Tuning the mean nearest-neighbour distance of Bi2TeSeS (single layer) through the biaxial strain in its plane

We want to know the biaxial strain in its plane for which the mean nearest-neighbour distance of Bi2TeSeS (single layer) comes to 2.8989 Å within 0.0010 Å. Calculations with r2SCAN, carried out in the unnamed plane-wave code, will tell us. Only -1.5, -0.75, 0, +0.75 and +1.5 % are available as settings for the runs, and any answer must be chosen from among them.

The first calculation, at -1.5 %, yields 2.8864 Å.

Our current result is too low, and we know that stretching a crystal usually moves its atoms apart. This tells us which side of the range to search, and the next run, with 0 %, gives 2.8993 Å. Since the value now falls within the tolerance, no further runs are needed, and the search finishes after two runs.